The aim is to find, among 12 films that contain indium, a crystal whose band gap is within 0.06 eV of 0.83 eV. Each candidate is calculated in turn with PBE in the unnamed plane-wave code. The table lists the mean nearest-neighbour distance of each candidate from previous calculations.

```
candidate         crystal structure                     film  mean nearest-neighbour distance (Å)
InAs(110)               zinc blende                    6.6 Å                               2.6681
In2Ag(101)                   I4/mcm                    6.6 Å                               2.8910
MgAlIn5(100)                      –  12 Å, Mg at the surface                               3.0668
AlInSbN(11-20)                 P3m1                    3.9 Å                               2.0805
InAgSe2(110)                  I-42d                    8.8 Å                               2.5898
AlInCu2O4(11-20)              P-3m1                    6.2 Å                               1.8670
Al2InAs3(010)                  Imm2                   18.7 Å                               2.4983
GaInO3(0001)                    R-3                   14.3 Å                               2.0085
Ga3InP4(11-20)                 P3m1                    5.9 Å                               2.3782
InCuSe2(110)                  I-42d                    6.2 Å                               2.4350
In5AsP4(11-20)                  R3m                    6.4 Å                               2.5707
In4As2PN(010)                    Cm                    6.2 Å                               2.3814
```

Earlier results for films that contain indium show that those with a larger mean nearest-neighbour distance mostly have a smaller band gap, which guides the choice.

GaInO3(0001) comes first and gives 1.58 eV. The value exceeds the target, so In5AsP4(11-20), with a larger mean nearest-neighbour distance of 2.5707 Å, comes next and gives 0.71 eV. Linearly, the last two results point to a mean nearest-neighbour distance of about 2.4932 Å. Among the remaining candidates, Al2InAs3(010) (2.4983 Å) is closest. It gives 0.86 eV. This is the crystal sought, and the search ends.